We're searching for the biaxial strain in the (001) plane that gives TiO2 (rutile) a volume per atom of 10.222 Å³, plus or minus 0.020 Å³, by running PBEsol in the unnamed code at several settings. Runs exist for -1.5, -0.75, 0, +0.75 and +1.5 %. Those are the only settings we can pick from.

So first we try 0 %. That gives 10.325 Å³. The value so far is too high. We know that stretching a crystal usually gives it more volume, so the next setting should lie on the side that corrects this. That points to -0.75 %, which gives 10.223 Å³. That is within the tolerance, so the search ends here, after two runs.